Using VASP and r2SCAN, we search for the strain along [001] under uniaxial stress at which Al4Sb2AsP (Cm) reaches a mean nearest-neighbour distance of 2.4583 Å within 0.0020 Å. Calculations are available only at the following settings: -3, -1.5, 0, +1.5 and +3 %.

The first run, at 0 %, gives 2.4727 Å.

Physics tells us that stretching a crystal usually moves its atoms apart. With the current value too high, the search moves to -3 %, which gives 2.4583 Å. That value lies close enough to the target of 2.4583 Å, and the search stops after two runs.